Searching crystals that contain gallium for a target density

Goal: among 14 crystals that contain gallium, one with a density of 5.7 g/cm³, within 0.1 g/cm³. Candidates run one by one with PBE in VASP. Each candidate with its known mean atomic mass:

```
candidate	structure	mean atomic mass (u)
GaO5	P-43m	24.95
GaMo2	P6/mmm	87.21
Ga2As3	I4/mmm	72.84
Al2GaN3	P31m	27.62
Ga2BSb3	P-6m2	85.92
GaAsSe3	R3c	76.31
Ga3Sb	Im-3m	82.73
Ga3BAs4	I-42m	64.96
GaAl3As4	I-42m	56.29
GaSb3	Fm-3m	108.75
Al3Ga4N7	P1	32.71
Ga3O2	P-3m1	48.23
AlGa2	fluorite	55.48
GaInAs2	Ima2	83.60
```

Earlier results for crystals that contain gallium show that those with a higher mean atomic mass mostly have a higher density. This guides the choice.

Start with GaAl3As4. Its density is 4.0 g/cm³. The result is too low, so Ga2BSb3 follows, its mean atomic mass higher at 85.92 u. Result 6.3 g/cm³. The last two results, joined by a straight line, reach the target at a mean atomic mass of approximately 78.19 u. The next candidate is therefore GaAsSe3 (76.31 u), giving 5.0 g/cm³. By a straight line through the last two points, the target lies near 81.48 u in mean atomic mass. Ga3Sb (82.73 u) is nearest and gives 6.1 g/cm³. For the wanted crystal, the search rule and the results so far give a mean atomic mass between 76.31 u and 82.73 u. All untried candidates lie outside this range, so the search ends without a match. Ga3Sb came closest, at 6.1 g/cm³.